A search over the biaxial strain in the (10-10) plane for a target minimum direct gap of AlGaCu2O4 (P-3m1)

The question is this. At which biaxial strain in the (10-10) plane does the minimum direct gap of AlGaCu2O4 (P-3m1) reach 2.17 eV, within 0.02 eV? Calculations with rSCAN in VASP 6.6.1 will answer it. A prior relaxation with PBEsol provided the crystal structures. Runs are possible at 0, +1.2, +2.4 and +3.6 %, and at no other setting.

At 0 %, the starting point, the value is 2.64 eV. The value from the first run is too high. That run used the outermost setting, so nothing lies further in that direction. We therefore turn to +2.4 %, and obtain 2.32 eV. A straight line through the two latest results suggests about +3.5 %. Since +3.6 % is the nearest setting, we run there. It gives 2.17 eV. The result is close enough to 2.17 eV. The search is complete after three runs.